# Determination of the thickness of a film with (001) faces required for a given density of states near the Fermi level of TiGe2 (Fddd)

The target is a density of states near the Fermi level of 0.83 states/eV per atom for TiGe2 (Fddd), with a tolerance of 0.02 states/eV per atom. The thickness of a film with (001) faces is varied between runs, each calculated with r2SCAN in VASP. At settings other than 6.5, 8.7, 10.9 and 13.1 Å, no runs could be done.

A first run is made at 13.1 Å. It gives 0.64 states/eV per atom. At the outermost setting the first result falls short of the target. The remaining candidates all lie on one side of it, so 8.7 Å follows, with the result 0.82 states/eV per atom. The result therefore agrees with the target of 0.83 states/eV per atom within the tolerance, and no further run is needed.